## Locating the biaxial strain in the (001) plane at which ScTaPb2O6 (Amm2) reaches a set maximum zone-centre phonon frequency without LO shift

We search for the biaxial strain in the (001) plane that brings the maximum zone-centre phonon frequency without LO shift of ScTaPb2O6 (Amm2) to 675.58 cm⁻¹, allowing 4.00 cm⁻¹, using PBE in the unnamed code. Runs are possible only at -2, -1, 0, +1 and +2 %, so the answer is limited to these settings.

At 0 %, the first result is 717.00 cm⁻¹. Too high, but a single run does not tell us the direction. At +1 % the result is 695.57 cm⁻¹.

A linear estimate from the last two runs puts the target near +1.9 %. We run at +2 %, the closest available setting, and obtain 675.58 cm⁻¹. The result is close enough to 675.58 cm⁻¹, and no further runs are needed.